### A target surface energy among films that contain mercury

There are 11 films that contain mercury to choose from. We want a surface energy of 0.63 J/m², with a tolerance of 0.01 J/m². MACE 0.3.16 computes one candidate at a time with MACE-MPA-0+D3(BJ).

Each candidate's mean nearest-neighbour distance was calculated before. The values are listed here.

```
candidate          crystal structure   film  mean nearest-neighbour distance (Å)
Cd3Hg2SeS4(11-20)                R3m  6.4 Å                               2.5264
HgS(110)                 zinc blende  4.2 Å                               2.4899
CdHgSeS(11-20)                  P3m1  6.5 Å                               2.5560
Cd4HgTe5(100)                   Imm2  7.0 Å                               2.7970
ZnHg4Te5(100)                  I-4m2  9.3 Å                               2.7435
CdHgTeSe(11-20)                  R3m  6.8 Å                               2.6829
Hg5SeS4(100)                   I-4m2  6.3 Å                               2.5393
HgCdSe2(11-20)                  P3m1  4.4 Å                               2.6130
K2HgO2(100)                   I4/mmm  5.8 Å                               2.2036
ZnHgSeS(11-20)                   R3m  6.1 Å                               2.3943
HgTe(100)                zinc blende  4.6 Å                               2.7852
```

For films that contain mercury, mean nearest-neighbour distances and surface energies mostly move in opposite directions in earlier results. So a larger mean nearest-neighbour distance points to a lower surface energy. The choice follows this rule.

1. The first candidate is Cd3Hg2SeS4(11-20). Its surface energy comes out as 0.47 J/m².
2. The result lies below the target. So we move to a smaller mean nearest-neighbour distance. K2HgO2(100), with 2.2036 Å, gives 0.63 J/m².

This matches the target of 0.63 J/m². The crystal sought is found after two runs.